**A survey of crystals of space group C2/m that contain oxygen for a prescribed band gap**

To find a crystal with a band gap of 2.816 eV, within 0.100 eV, among 13 crystals of space group C2/m that contain oxygen, the candidates are calculated successively with PBEsol in CP2K 2026.2.

For each candidate, the formation energy has been determined in earlier calculations. These values are collected below.

| candidate | formation energy (eV/atom) |
|---|---|
| HfSi3O8 | -2.87 |
| Ca2Ti3O8 | -3.22 |
| NaTi2BiO6 | -2.40 |
| Lu4ZrSe4O4 | -2.69 |
| LaLuO3 | -3.44 |
| HfNbIr2O8 | -1.99 |
| Ta6O13 | -2.81 |
| Si3SnO8 | -2.31 |
| Ca2TaBiO6 | -2.64 |
| TiRuSb2O6 | -1.33 |
| TaPb2BiO6 | -1.84 |
| MgAs2O6 | -1.36 |
| MgHfO3 | -3.19 |

The choice is guided by a trend in earlier results for crystals of space group C2/m that contain oxygen: those with a higher formation energy mostly show a smaller band gap.

The search begins with NaTi2BiO6, whose band gap is calculated to be 2.955 eV. The result lies above the target. A candidate with a higher formation energy is therefore selected, namely Si3SnO8, at -2.31 eV/atom, and its calculation yields 2.879 eV. The result matches the target of 2.816 eV, so this crystal is the one sought.